At what biaxial strain in the (001) plane is the mean nearest-neighbour distance of GaP (zinc blende) equal to 2.382 Å, within 0.001 Å? We answer with PBE runs in CP2K. Only the settings -2.25, -1.5, -0.75 and 0 % can be used for runs.

The first run, at 0 %, gives 2.389 Å.

So far the result is too high, and stretching a crystal usually moves its atoms apart. This points to -1.5 %, which gives 2.375 Å.

Drawing a straight line through the last two points puts the target near -0.75 %. We run the nearest setting, -0.75 %, and get 2.382 Å.

This matches 2.382 Å within the tolerance, which ends the search.